## A prescribed lattice parameter b for GaCuSeS (Cc) and the pressure required to reach it

The pressure at which the lattice parameter b of GaCuSeS (Cc) attains 7.58 Å, to within 0.01 Å, is to be determined. For this purpose, calculations are carried out with PET-OMat-S using UPET. The settings open to calculation are restricted to 0, 2, 4 and 8 GPa.

The first run, at 0 GPa, gives 7.82 Å. Because the current result is too high and pressure usually shortens the lattice parameters, the search proceeds to 4 GPa. The value found there is 7.68 Å. A straight line drawn through the last two points meets the target at about 6.9 GPa. The next run is carried out at the nearest available setting, 8 GPa, with the result 7.58 Å. This is within the tolerance, and the search ends.